This search goes through 13 crystals that contain antimony to find one with a Debye temperature of 527.6 K within 10.0 K. The calculations use SevenNet-0 in SevenNet, one crystal at a time.

The following table lists the mean nearest-neighbour distance of each candidate, taken from earlier calculations.

```
candidate           mean nearest-neighbour distance (Å)
AlGaIn2Sb4 (Cm)                                    2.75
AlGaTlSb3 (Imm2)                                   2.74
Ni2BiSb (P-6m2)                                    2.58
Ba3CdSb2O9 (P-3m1)                                 2.21
ScSb (rock salt)                                   2.96
Ca8BiSb3O2 (Amm2)                                  2.70
MgSb2O6 (P-42_1m)                                  1.96
Na2NbSbO6 (R-3)                                    2.08
Al2Ga2SbP3 (Pm)                                    2.40
InNi2Sb (Pmn2_1)                                   2.59
AlIn2Sb2As (P3m1)                                  2.70
LaSbO4 (Cmc2_1)                                    2.06
AlGa5Sb5P (Cm)                                     2.59
```

For crystals that contain antimony, previous results indicate that the Debye temperature is mostly lower where the mean nearest-neighbour distance is larger. This trend is used to choose candidates.

1. The search begins with InNi2Sb. Its calculated Debye temperature is 186.0 K.
2. To bring the value up, we go to a smaller mean nearest-neighbour distance. The candidate MgSb2O6, at 1.96 Å, gives 526.0 K.

The search is complete after two runs, with this crystal as the result.